Screening point defects in crystals that contain zirconium for a target maximum gap near the Fermi level

The goal is a maximum gap near the Fermi level of 3.06 eV, to within 0.10 eV, among 13 point defects in crystals that contain zirconium. Candidates are calculated one after another with PBEsol in Quantum ESPRESSO. The candidates and their distances to the site's neighbours, as obtained in earlier calculations:

```
candidate  crystal structure                                                             defect  mean distance to neighbours (Å)
ZrNiSn                 I-4m2  Al-doped, −1% biaxial strain in the (001) plane, cell of 24 atoms                           2.5757
Zr2HfTiO8                I-4                                         Ta-doped, cell of 48 atoms                           1.9027
Li4ZrTiO6                 C2                                                             25% Mg                           2.0941
ZrTiO4                 I-4m2  Sc-doped, −1% biaxial strain in the (001) plane, cell of 30 atoms                           2.0714
ZrO2                  P2_1/c                                          N-doped, cell of 24 atoms                           2.1328
ZrSeS                      –                                  Sb-doped, sheet, cell of 36 atoms                           2.8891
Li2ZrWO6                  R3                                         Nb-doped, cell of 40 atoms                           1.9850
BaZrO3      cubic perovskite                                                            16.7% N                           2.1726
ZrSiO4                I4_1/a                                         Hf-doped, cell of 24 atoms                           2.1871
Li2ZrMoO6                 R3                                         Ta-doped, cell of 40 atoms                           1.9912
ZrSiC2                   R3m                                                             25% Sb                           2.1512
BaZrP2O8               P-3m1                                         Ge-doped, cell of 36 atoms                           1.7472
ZrVF6                  Fm-3m                                         La-doped, cell of 32 atoms                           2.2428
```

The distance to the site's neighbours serves as a guide here, since earlier results for point defects in crystals that contain zirconium show that a larger distance to the site's neighbours mostly comes with a smaller maximum gap near the Fermi level. Starting with Ge-doped BaZrP2O8, the maximum gap near the Fermi level comes out at 3.98 eV. The result is above the target. We move to a larger distance to the site's neighbours and take Nb-doped Li2ZrWO6 (1.9850 Å), which gives 3.10 eV. This crystal matches the target value 3.06 eV, so the search stops after two runs.